At what share of Y replaced by Sc does the mean nearest-neighbour distance of YB2 (P6/mmm) come to 2.1169 Å, within 0.0050 Å? This is settled by calculations with MACE using MACE-MPA-0. In practice this question can only be addressed at 0, 25, 50, 75 and 100 %, since these are the only settings at which runs are possible.

The first run, at 0 %, gives 2.1586 Å. A value that is too high at the very end of the range leaves only the settings on one side to be tried, and the search accordingly moved to 50 %, where the result was 2.0753 Å. The last two results, joined by a straight line, point to a setting of about 25 %. The nearest one, 25 %, gives 2.1157 Å. As this result falls within the tolerance around the target of 2.1169 Å, the search stopped at this point.